**Exercise: choosing from crystals that contain gallium by minimum direct gap**

Using LDA (VWN) in FLEUR, we calculated the minimum direct gap of one candidate at a time, looking among 13 crystals that contain gallium for a value of 1.607 eV within 0.100 eV. We took the crystal structures as previously relaxed with PBEsol.

We already had the mean atomic mass for all candidates, as shown in the table.

| candidate | mean atomic mass (u) |
|---|---|
| Sc2GaN3 (Immm) | 33.61 |
| Al2GaSb3 (Imm2) | 81.49 |
| Al2GaN3 (I-4m2) | 27.62 |
| Al3GaAs2P2 (Pm) | 45.31 |
| YGaN2 (P3m1) | 46.66 |
| Al2GaIn3N6 (Cm) | 46.02 |
| Sc2GaN3 (P-3m1) | 33.61 |
| AlGaO3 (R32) | 28.94 |
| GaBPN (P3m1) | 31.38 |
| GaInN2 (P3m1) | 53.14 |
| Sc2GaInS6 (Cm) | 46.68 |
| Al2GaAs3 (P3m1) | 58.08 |
| AlGaO3 (R3c) | 28.94 |

Earlier data on crystals that contain gallium showed a higher mean atomic mass mostly paired with a smaller minimum direct gap. The next candidate was chosen with this in mind. We began with Al2GaIn3N6 and obtained 0.813 eV. Since the value was below the target, the search moved to a lower mean atomic mass with Sc2GaN3 (Immm), at 33.61 u, which gave 1.618 eV. With the value inside the tolerance around the target of 1.607 eV, this crystal was the answer, found after two runs.